# Locating a prescribed substitution energy among point defects in crystals that contain iridium

Target: a substitution energy of 1.32 eV within 0.10 eV. Candidates: 14 point defects in crystals that contain iridium. Calculations: PBE, VASP, one at a time.

The change in volume per atom of each candidate is known from earlier calculations:

```
candidate	crystal structure	defect	change in volume (%)
IrSi	Pnma	Al-doped, cell of 32 atoms	-0.158
Ti3Ir	Pm-3n	Pt-doped, cell of 32 atoms	0.213
PdIrGe	P-62m	As-doped, cell of 27 atoms	0.129
Ti6Al16Ir7	Fm-3m	Sn-doped, cell of 29 atoms	1.896
SrIr2	cubic Laves	Cu-doped, cell of 24 atoms	-0.107
Lu2AgIrBi2	R3m	Ru-doped, cell of 24 atoms	-0.111
TiNbIr2O8	Cmmm	N-doped, cell of 24 atoms	0.347
PtIrSi2	Pmn2_1	Bi-doped, cell of 32 atoms	3.168
ScNbIr6B	F-43m	Sn-doped, cell of 36 atoms	0.606
Al2Ir	P4/mmm	Zn-doped, cell of 24 atoms	0.093
IrO2	P4_2/mnm	P-doped, cell of 24 atoms	4.167
IrRu	R-3m	In-doped, cell of 32 atoms	1.225
ScIr2	cubic Laves	Mg-doped, cell of 24 atoms	-0.134
HfIr3	Cu3Au type	Y-doped, cell of 32 atoms	0.825
```

Among point defects in crystals that contain iridium, a larger change in volume per atom has mostly gone with a higher substitution energy in earlier results. The choice of candidate follows this trend. Starting with Cu-doped SrIr2, the substitution energy comes out as -0.09 eV. Too low. Next candidate, larger in change in volume per atom: Sn-doped Ti6Al16Ir7 (1.896 %), with 1.35 eV. This crystal is the one sought, and the search ends.